Search over strain along [111] under uniaxial stress for a target uniaxial stress in IrSb3 (Im-3)

This section determines the strain along [111] under uniaxial stress at which IrSb3 (Im-3) has a uniaxial stress of 1.22 GPa, within 0.20 GPa, using MACE-MPA-0+D3(BJ) in MACE 0.3.16. At present, runs can be set up at -1.6, -0.8, +0.8 and +1.6 % only.

With the first setting, -0.8 %, the value is -1.20 GPa. It is known that more stretching needs more tensile stress. As the current value is too low, the next setting is +0.8 %, and it gives 1.19 GPa. The target of 1.22 GPa is met within the tolerance, and no further runs are needed.